I now ask what biaxial strain in the (001) plane brings the volume per atom of NiPdGe2 (Pmn2_1) to 15.067 Å³, allowing a tolerance of 0.010 Å³. To find out, I carried out a series of SevenNet-0 calculations in SevenNet 0.13.0. Calculations are available only at the following settings: 0, +1.2, +2.4 and +3.6 %.

The run at +3.6 %, with which I began, gives 15.328 Å³.

The search has so far produced a value that is too high. As stretching a crystal usually gives it more volume, the setting to try next is +1.2 %. Its result is 15.138 Å³.

A linear estimate from the last two results places the target near +0.3 %. I therefore ran at 0 %, the closest setting available, which gives 15.060 Å³.

This meets the target of 15.067 Å³ within the tolerance, which concludes the search.